**Choosing the biaxial strain in the (0001) plane that gives ZnSe (P6_3mc) a target band gap**

The band gap of ZnSe (P6_3mc) is to be brought to 1.95 eV, within 0.02 eV, by choosing the biaxial strain in the (0001) plane. Calculations use GLLB-SC in GPAW. Structure relaxation had been done separately with PBEsol. Only the settings 0, +1.2, +2.4 and +3.6 % are available for calculation.

Run 1 is at +2.4 % and gives 2.10 eV. The value is too high. The direction is not yet known, so a further run is made at 0 %. It yields 2.39 eV. A straight line through the last two runs reaches the target at about +3.6 %. The nearest available setting is +3.6 %, which gives 1.94 eV. The deviation from 1.95 eV is within the tolerance. In total, the search took three runs.